The question is which biaxial strain in the (100) plane gives AlBN2 (P-4m2) a density of 3.388 g/cm³, to within 0.010 g/cm³, and it is answered by PBE calculations in VASP 6.6.1. Calculations are available only at -2, -1, 0, +1 and +2 %, so the answer has to be chosen from among these settings.

The search opens with a run at 0 %, which gives 3.334 g/cm³. The result up to now is too low. It is known that stretching a crystal usually lowers its density, so the setting should be changed in that sense, and we therefore try -2 %, obtaining 3.443 g/cm³. On a straight line through the last two points, the target lies at about -1.0 %. The closest setting we can use is -1 %, and there the result is 3.389 g/cm³. The result agrees with 3.388 g/cm³ to within the tolerance, and no further runs are needed.